# Matching a set density among crystals of space group Cmc2_1 that contain silicon

This search covers 9 crystals of space group Cmc2_1 that contain silicon. It seeks a density of 10.4 g/cm³ (tolerance 0.3 g/cm³) and calculates it with PBEsol in VASP for one candidate at a time. The mean atomic mass of each candidate is already known:

```
candidate    mean atomic mass (u)
Si2As2O                        44
NaSi2N3                        20
Li2La2Si2Pb                    79
CuSi2N3                        27
K2SiO3                         26
CoPt3Si4                       95
Cu2SiS3                        42
ZrTi3Si4                       43
ZrW3Si4                        94
```

Among crystals of space group Cmc2_1 that contain silicon, a higher mean atomic mass has mostly gone with a higher density in earlier results, and the choice follows this.

Cu2SiS3 is run first and yields 4.1 g/cm³.

That is too low, so a crystal with a higher mean atomic mass is next: CoPt3Si4, at 95 u. It gives 11.2 g/cm³.

Joining the last two results by a straight line points to a mean atomic mass of about 89 u. Among the rest, ZrW3Si4, at 94 u, is closest. Its result is 10.6 g/cm³.

With this result the search is complete: this crystal meets 10.4 g/cm³.